At which pressure does the lattice parameter a of CaO (rock salt) reach 4.5825 Å, within 0.0060 Å? You answer this with LDA calculations in the unnamed plane-wave code. For this task, you pick your runs from 0, 4, 8 and 12 GPa and from nothing else.

A first calculation at 0 GPa gives 4.7076 Å.
The current value is too high. From physics we know that pressure usually shortens the lattice parameters, so 4 GPa is the sensible next choice. It yields 4.6621 Å.
A linear estimate from the last two runs points to about 11.0 GPa. You take the closest setting, 12 GPa, and get 4.5862 Å.
With 4.5862 Å at 12 GPa, the target is met, and the search ends after three runs.